Which of 9 crystals that contain phosphorus has an effective electron mass of 0.042 mₑ, within 0.010 mₑ? Calculations in VASP with PBE answer this, one candidate after another. The band gap of every candidate is known from earlier calculations. It is shown below.

| candidate | structure | band gap (eV) |
|---|---|---|
| GaInP6O18 | P1 | 4.545 |
| Ga5AsP4 | I-4m2 | 1.237 |
| Al2In3As4P | Imm2 | 0.442 |
| Al4AsP3 | Pm | 0.476 |
| Al2Ga6As7P | Cm | 0.606 |
| Al3InSbAs2P | Pmm2 | 0.814 |
| Al3InAs2P2 | Pmm2 | 1.188 |
| Mg3Zn3P4 | P-43m | 0.743 |
| Li4CuAgP2 | R3m | 0.650 |

Earlier results for crystals that contain phosphorus help here. In them, band gap and effective electron mass mostly increase together. The choice of candidate follows from this.

1. The search begins with Al4AsP3, which gives 0.192 mₑ.
2. The result is too high. The search moves to a smaller band gap. The next candidate is Al2In3As4P, at 0.442 eV. It yields 0.038 mₑ.

The result lies within the tolerance. So this is the crystal sought.